The task is to find the biaxial strain in the (110) plane at which TiO2 (rutile) has a band gap of 1.82 eV, to within 0.01 eV. The calculations use PBE in GPAW 26.7.0. Only the following settings are available for runs: -1.2, 0, +1.2 and +2.4 %.

We begin at 0 % and obtain 1.85 eV.
This is too high, and one run cannot tell us which way to go. A second run at +2.4 % gives 1.77 eV.
A straight line through the last two runs reaches the target at about +0.9 %. The nearest available setting is +1.2 %, which gives 1.82 eV.
That is within the tolerance, and the search is complete.